In this section I look for the thickness of a film with (11-20) faces that brings the band gap of BN (wurtzite) to 5.1 eV, within 0.1 eV, with calculations done in GPAW at the HSE06@PBE level. For the structures, I used geometries that had been relaxed earlier with PBE. Only the settings 3.8, 6.4, 8.9 and 11.5 Å were available for the runs.

The search begins at 11.5 Å, where the result is 5.5 eV.

Run one used an end setting and came out too high. That leaves settings on one side only. Next is 8.9 Å, which gives 5.3 eV.

Since the last change moved the value the right way but not far enough, I went further to 6.4 Å, where the result is 5.1 eV.

As this falls within the allowed deviation from 5.1 eV, the search stopped here, having taken three runs in total.

The table below lists all of the runs described above, in the order in which they were carried out.

```
thickness (Å)  band gap (eV)
11.5                     5.5
8.9                      5.3
6.4                      5.1
```